The search covers 11 crystals that contain niobium and seeks a mean nearest-neighbour distance of 2.5288 Å, within 0.0200 Å. The mean nearest-neighbour distance of each candidate is calculated separately with PBE in the unnamed code. For all candidates, the mean atomic mass is already available, as listed below.

| candidate | structure | mean atomic mass (u) |
|---|---|---|
| Ta2NbCN2 | Pm | 82.5 |
| NbSbSe4 | Cmmm | 88.4 |
| Sr2NbPbO6 | P4mm | 57.1 |
| SrNbO3 | cubic perovskite | 45.7 |
| TaNbAl4Co6 | Pmm2 | 61.3 |
| TaNb6C7 | R-3m | 58.7 |
| ZrNb2Mo2N5 | Imm2 | 53.9 |
| Nb3Co8 | C2/m | 68.2 |
| TaNbO5 | Amm2 | 50.6 |
| NbCo4Mo | F-43m | 70.8 |
| ScNbInC | P6_3mc | 66.2 |

For crystals that contain niobium, earlier results indicate that the mean atomic mass and the mean nearest-neighbour distance mostly rise together: a higher mean atomic mass tends to accompany a larger mean nearest-neighbour distance. The choice of candidates follows this. The search starts with SrNbO3, whose mean nearest-neighbour distance comes out as 2.1993 Å. To raise the value, the next candidate is Nb3Co8, with a higher mean atomic mass of 68.2 u. Its result is 2.5356 Å. This is the crystal that was looked for, and the search ends.